### Strain along [010] under uniaxial stress needed to reach a target mean nearest-neighbour distance in TaW (Cmmm)

The task is to find the strain along [010] under uniaxial stress at which TaW (Cmmm) has a mean nearest-neighbour distance of 2.7718 Å, to within 0.0010 Å. The calculations use SevenNet-0 in SevenNet. Keep in mind that runs exist only for 0, +1, +2 and +3 %, so the answer must be one of these settings.

The first run, at 0 %, gives 2.7983 Å.

The search began at one boundary of the settings, where the value proved too high. Moving to the only side left, it tries +2 % and finds 2.7800 Å.

A straight line through the last two runs reaches the target at about +2.9 %. The nearest available setting is +3 %, which gives 2.7720 Å.

This is close enough to 2.7718 Å to stop, after three runs in total.